Which of the crystals that contain sulfur meets a set band gap

We search 13 crystals that contain sulfur for one with a band gap of 1.60 eV, within 0.08 eV, computing candidates one by one with LDA in CP2K 2026.2. Below, each candidate is listed with its formation energy from earlier calculations.

\begin{tabular}{lr}
\hline
candidate & formation energy (eV/atom) \\
\hline
AlBiS3 (P3m1) & -0.7057 \\
MgZnSeS (Cc) & -1.0376 \\
Bi2Sb2Te3S3 (R3m) & -0.2751 \\
In2SeS (P2\_1/m) & -0.5559 \\
ZnS (R3m) & -0.9443 \\
Cd6SeS5 (P3m1) & -0.6412 \\
CuPS (Pnma) & -0.3463 \\
Al2HgS4 (I-4) & -0.9840 \\
Sn2Se3S (P3m1) & -0.3564 \\
Al2SeS (P-3m1) & -0.8450 \\
AlInS3 (R3c) & -0.9556 \\
Cd3Se2S (P-3m1) & -0.4901 \\
AlGaIn2S6 (R3) & -0.8182 \\
\hline
\end{tabular}

For crystals that contain sulfur, earlier results mostly pair a higher formation energy with a smaller band gap. Candidates are picked with this in mind.

1. The first candidate is Sn2Se3S, with a band gap of 0.32 eV.
2. Since the result falls short, the next pick has a lower formation energy: AlGaIn2S6 at -0.8182 eV/atom, yielding 0.86 eV.
3. The value lies below the target. Next is MgZnSeS, whose formation energy of -1.0376 eV/atom is lower, and it gives 2.07 eV.
4. The linear estimate from the last two results is a formation energy of about -0.9524 eV/atom. AlInS3, with -0.9556 eV/atom, is nearest among those left and gives 1.55 eV.

That matches the target of 1.60 eV, and the search among crystals stops here.